The task is to find the biaxial strain in the (001) plane at which the mean nearest-neighbour distance of In4Te3S (Cmmm) reaches 2.9289 Å, to within 0.0007 Å. Calculations with PET-MAD-S 1.6 in UPET are used to answer it. Calculations can only be run at the following settings: -0.8, 0, +0.8 and +1.6 %.

The initial run was made at 0 % and gave 2.9244 Å. The result stands too low, and stretching a crystal usually moves its atoms apart. On that basis +0.8 % is chosen next and gives 2.9269 Å. A straight line through the last two runs suggests +1.44 %. The nearest setting that can be used is +1.6 %, giving 2.9302 Å. The target of 2.9289 Å falls between the results for the neighbouring settings +0.8 % and +1.6 %. Neither is within tolerance, so the search closes with no setting found. The best available is +1.6 % at 2.9302 Å, and a straight-line estimate puts the target near +1.28 %.